Selecting among crystals of three elements by median optical transition energy

This search covers 14 crystals of three elements. The target median optical transition energy is 5.700 eV, with a tolerance of 0.300 eV. One candidate at a time is calculated with PBEsol, using VASP.

The band gap of every candidate is known from earlier calculations. It is shown below.

```
candidate,structure,band gap (eV)
ScCuS2,I-42d,1.087
TlSbF8,Amm2,1.391
GeSiO3,cubic perovskite,2.376
CaAg2S2,P-3m1,0.773
YAlO3,cubic perovskite,2.800
CaHF,P4/nmm,2.437
PbTiO3,cubic perovskite,1.556
Ta2ZnO6,P4_2/mnm,2.804
W3MoO12,I4mm,0.337
CsCdF3,cubic perovskite,3.186
NaCdF3,cubic perovskite,2.469
SiPb6O8,F-43m,2.105
GeSnO3,cubic perovskite,1.722
Mg3ZnS4,P-43m,2.864
```

Among crystals of three elements, a larger band gap mostly goes with a higher median optical transition energy. Earlier results show this. We use it to choose the next candidate.

Mg3ZnS4 is the first candidate. It gives a median optical transition energy of 6.599 eV.

This is above the target. A smaller band gap should help. CaHF has a band gap of 2.437 eV, and its result is 8.466 eV.

The result for CaHF is further from the target than before. This runs against the rule of thumb. Other factors besides the band gap play a part. The search continues. Since the result is too high, the next candidate has a smaller band gap. It is PbTiO3, whose band gap is 1.556 eV. The calculation gives 5.050 eV.

A linear estimate from the last two results points to a band gap of about 1.724 eV. The closest remaining candidate is GeSnO3, with 1.722 eV. Its result is 4.493 eV.

The value for GeSnO3 went away from the target. This contradicts the rule of thumb. The band gap is only part of the picture. The search goes on from here. Since the result is too low, the next candidate has a larger band gap. It is SiPb6O8, whose band gap is 2.105 eV. The calculation gives 5.127 eV.

This result is too low. A crystal with a larger band gap is tried next. That is GeSiO3, with a band gap of 2.376 eV. It gives 5.836 eV.

This crystal meets the target within the tolerance. No further candidates are needed.